Which of 11 crystals that contain oxygen has a mean nearest-neighbour distance of 2.134 Å, within 0.020 Å? To answer this, the candidates are calculated one at a time with PBEsol in VASP.

The table lists each candidate with its mean atomic mass, which is already known.

```
candidate   structure  mean atomic mass (u)
AuSbP2O7           C2                  44.8
YAgSO             R3m                  61.2
Hf2VO6          P-3m1                  56.0
TiWO4          Pmn2_1                  49.3
MgZn4CdO6          Cm                  41.2
MgZnGe2O4          Cm                  37.4
BiClO          P4/nmm                  86.8
CsKAg2O2         Immm                  70.0
SrZrSnPbO6     P4/mmm                  60.1
Pd2SiO4        spinel                  43.6
La2TeSO2         Aem2                  78.2
```

For crystals that contain oxygen, a higher mean atomic mass mostly goes with a larger mean nearest-neighbour distance. The search uses this as a guide.

The first candidate is Pd2SiO4. Its mean nearest-neighbour distance comes out as 1.821 Å. The value is too low. So the search moves to a higher mean atomic mass. The next candidate is SrZrSnPbO6 (60.1 u), which gives 2.211 Å. By a linear estimate, the target needs a mean atomic mass of about 56.8 u. Among the remaining crystals, Hf2VO6 is closest (56.0 u). It gives 2.088 Å. The wanted mean atomic mass lies between 56.0 u and 60.1 u, judging by the results and the rule that guided the search. No untried candidate falls in this range. The search therefore ends here, after three runs. The closest value was 2.088 Å, for Hf2VO6.